Using LDA in VASP, we look for the pressure at which the band gap of PH2SeC8F3 (P-1) equals 1.06 eV to within 0.03 eV. We did not relax the structures again, since they had already been relaxed with HSE06+D3. Keep in mind that calculations are available only at 0, 1.5, 3 and 6 GPa, so the answer has to be one of these settings.

We start at 0 GPa and obtain 1.45 eV. Result of the first run, at an extreme setting: too high. Settings on one side are therefore excluded, and 1.5 GPa is run next. It gives 1.23 eV. A straight line through the last two runs reaches the target at about 2.7 GPa. The nearest available setting is 3 GPa, which gives 1.07 eV. That is close enough to the target of 1.06 eV, and the search ends after three runs.